Finding the share of F replaced by H that gives NaF (rock salt) a set Young's modulus

The task was to find the share of F replaced by H that brought the Young's modulus of NaF (rock salt) to 79 GPa, within 2 GPa. Calculations were done with PBEsol in VASP. The search was limited to the settings for which runs were possible, namely 0, 25, 50, 75 and 100 %.

Starting at 75 %, we obtained 54 GPa. As the value was too low and the direction unclear, we made a second run at 100 %. The result was 48 GPa. Reversing direction, we ran at 50 %, with a result of 62 GPa. The direction was right but the step too small, so we tried 25 %. This gave 70 GPa. The change was in the right direction but too small, so we went on to 0 %, which gave 80 GPa. The value was within the tolerance, which ended the search. Between the runs, interpolation gave about 2.5 % for exactly 79 GPa.